Dependence of the change in volume per atom of ZrNb2N3 (P-3m1) on the pressure

The aim here is to find the pressure that gives ZrNb2N3 (P-3m1) a change in volume per atom of -1.2 % within 0.2 %. All calculations were done with PET-MAD-S 1.6 in UPET. Only 2, 4, 6 and 8 GPa can be used as settings.

The first run, at 2 GPa, gives -0.9 %. First run: an extreme setting, and the value is too high. There is nothing further out in that direction, so the search moves the other way. 6 GPa gives -2.5 %.

Because the results at 2 GPa and 6 GPa lie on either side of the target, I tried 4 GPa next. This gives -1.7 %. The search ends without a setting inside the tolerance. Settings 2 GPa and 4 GPa are neighbours and bracket the target of -1.2 %, yet both miss it. I report 2 GPa as the closest, giving -0.9 %, and a linear interpolation between 2 GPa and 4 GPa places the target at roughly 2.8 GPa.